## Picking out one of the films that contain iron by its density of states near the Fermi level

Here we search 15 films that contain iron for one whose density of states near the Fermi level comes to 0.480 states/eV per atom within 0.030 states/eV per atom. Calculations with PBEsol in the unnamed code are run for one candidate at a time.

For each candidate, the mean nearest-neighbour distance is known from previous calculations. These values are collected here.

| candidate | crystal structure | film | mean nearest-neighbour distance (Å) |
|---|---|---|---|
| Fe2B(101) | I4/mcm | 6.4 Å | 2.0485 |
| FeNiB2(010) | – | 9 Å, Fe at the surface | 1.9188 |
| FeCo6(11-20) | R-3m | 3.7 Å | 2.3040 |
| FeNi2Pt2(10-11) | R-3m | 9.1 Å | 2.4585 |
| AlFe3(111) | Cu3Au type | 4.2 Å | 2.4021 |
| Al2Fe3Co5(110) | – | 10 Å, Al at the surface | 2.3741 |
| FeCo(110) | – | 10 Å, Fe at the surface | 2.3880 |
| Fe6AuPt(111) | – | 8 Å, Au at the surface | 2.5479 |
| FeCoB2(100) | Pmn2_1 | 7.5 Å | 1.9236 |
| MnFe2Co2(010) | Imm2 | 3.5 Å | 2.4131 |
| FeMoSi2(100) | P2_1 | 13.9 Å | 2.3368 |
| BaFe2As2(100) | I4/mmm | 7.8 Å | 2.4958 |
| Fe3Pt(111) | Cu3Au type | 4.2 Å | 2.5606 |
| Al3Fe4(101) | I4/mmm | 8.7 Å | 2.4151 |
| Mn5Fe3Ru2B10(100) | – | 7 Å, Ru at the surface | 1.9409 |

Our choice was guided by earlier results for films that contain iron, which show that those with a larger mean nearest-neighbour distance mostly also have a higher density of states near the Fermi level.

The calculation for MnFe2Co2(010), the first candidate, gives 1.269 states/eV per atom.

The result is above the target. Following the rule of thumb, we turn to a smaller mean nearest-neighbour distance and try FeCoB2(100) (1.9236 Å), which gives 0.599 states/eV per atom.

This is too high, so we next take a crystal with a smaller mean nearest-neighbour distance: FeNiB2(010), whose mean nearest-neighbour distance is 1.9188 Å. It gives 0.452 states/eV per atom.

This crystal fulfils the target of 0.480 states/eV per atom. It is the one we were looking for, found after three runs.